The question for Ba2TaBiO6 (R-3) is at which pressure its minimum direct gap reaches 2.672 eV, within 0.020 eV. We answer it with r2SCAN calculations in the unnamed plane-wave code. The choice is restricted to the settings we can actually run, which are 0, 5, 10, 15 and 20 GPa.

First up is 10 GPa, giving 2.713 eV. That is too high, and one run does not show which way to move, so the second run goes at 20 GPa. It gives 2.487 eV. The runs at 10 GPa and 20 GPa fall on either side of the target. A run at 15 GPa, between the two, gives 2.599 eV. No setting hits the target. The target of 2.672 eV falls between the results for 10 GPa and 15 GPa, but neither lands within the tolerance. The closest is 10 GPa, at 2.713 eV. A straight line between the two puts the target at roughly 11.8 GPa.